## Search over biaxial strain in the (100) plane for a chosen volume per atom of W2MoSi6 (C222)

Search over biaxial strain in the (100) plane for W2MoSi6 (C222): the volume per atom should come to 13.820 Å³ within 0.050 Å³. Calculations: PET-OMat-S, UPET. Runs are limited to -2.4, -1.2, 0, +1.2 and +2.4 %.

Initial setting 0 % gives 13.582 Å³. Current value: too low. It is known that stretching a crystal usually gives it more volume. This points to +1.2 % as the next setting, and it gives 13.821 Å³. That is near enough to 13.820 Å³, so the search ends after two runs. Interpolated, the setting for exactly 13.820 Å³ is about +1.19 %.